### Finding a wanted band gap within crystals of two elements

Which of 11 crystals of two elements has a band gap of 1.426 eV, within 0.050 eV? To answer this, LAK calculations in VASP were run for one candidate at a time. Before these calculations, the structures were relaxed with rVV10. Known values of the mean atomic mass for the candidates were as follows.

```json
[
  {"candidate": "WTe2", "structure": "R3m", "mean atomic mass (u)": 146.35},
  {"candidate": "GeP", "structure": "C2/m", "mean atomic mass (u)": 51.80},
  {"candidate": "SnSe", "structure": "Pnma", "mean atomic mass (u)": 98.84},
  {"candidate": "MoS2", "structure": "R3m", "mean atomic mass (u)": 53.36},
  {"candidate": "WSe2", "structure": "P6_3/mmc", "mean atomic mass (u)": 113.93},
  {"candidate": "ReTe2", "structure": "CdI2 type", "mean atomic mass (u)": 147.14},
  {"candidate": "WS2", "structure": "R3m", "mean atomic mass (u)": 82.65},
  {"candidate": "ReTe2", "structure": "Pa-3", "mean atomic mass (u)": 147.14},
  {"candidate": "WSe2", "structure": "R3m", "mean atomic mass (u)": 113.93},
  {"candidate": "SiP", "structure": "C2/m", "mean atomic mass (u)": 29.53},
  {"candidate": "PbP", "structure": "C2/m", "mean atomic mass (u)": 119.09}
]
```

The choice of candidates followed a trend seen in earlier results for crystals of two elements: where the mean atomic mass was higher, the band gap was mostly smaller.

First, GeP was calculated. Its band gap came out as 0.896 eV. The result lay below the target. The next candidate, SiP, had a lower mean atomic mass (29.53 u) and gave 1.412 eV. This was the crystal sought, and the search for 1.426 eV ended after two runs.